Effective hole mass across crystals of three elements: a search for a target value

We search among 12 crystals of three elements for one with an effective hole mass of 2.20 mₑ within 0.08 mₑ, computing one candidate at a time with LDA in CP2K 2026.2. For each candidate, the band gap is known from earlier calculations. The table lists these values.

```json
[
  {"candidate": "Zn4Te3S", "structure": "Cm", "band gap (eV)": 0.600},
  {"candidate": "PTeI", "structure": "P3m1", "band gap (eV)": 0.799},
  {"candidate": "Zn7SeS6", "structure": "Imm2", "band gap (eV)": 1.755},
  {"candidate": "Y2Ge2O5", "structure": "P-3m1", "band gap (eV)": 0.421},
  {"candidate": "Al3Ga4As7", "structure": "R3m", "band gap (eV)": 0.875},
  {"candidate": "AlPO4", "structure": "Pnma", "band gap (eV)": 5.683},
  {"candidate": "Al4GaP5", "structure": "R3m", "band gap (eV)": 1.389},
  {"candidate": "AlGa2N3", "structure": "Imm2", "band gap (eV)": 2.611},
  {"candidate": "Al3GaO6", "structure": "Cm", "band gap (eV)": 3.809},
  {"candidate": "ZnSnO2", "structure": "I4mm", "band gap (eV)": 1.263},
  {"candidate": "AlSbO3", "structure": "P4mm", "band gap (eV)": 0.971},
  {"candidate": "Ca2IBr3", "structure": "P-6m2", "band gap (eV)": 3.156}
]
```

Among crystals of three elements, a larger band gap mostly goes with a larger effective hole mass, according to earlier results. We use this to pick the next candidate.

1. Candidate one is ZnSnO2, which yields 0.54 mₑ.
2. Since the result is too low, we go to a larger band gap: Al3GaO6, at 3.809 eV, gives 3.87 mₑ.
3. Drawing a straight line through the last two results, we expect the target at a band gap of about 2.532 eV. The nearest candidate left is AlGa2N3 (2.611 eV), which yields 0.52 mₑ.
4. A straight line through the two latest results points to a band gap near 3.212 eV. Of the candidates left, Ca2IBr3 (3.156 eV) fits best. It gives 2.22 mₑ.

This crystal matches the target of 2.20 mₑ, and the search stops after four runs.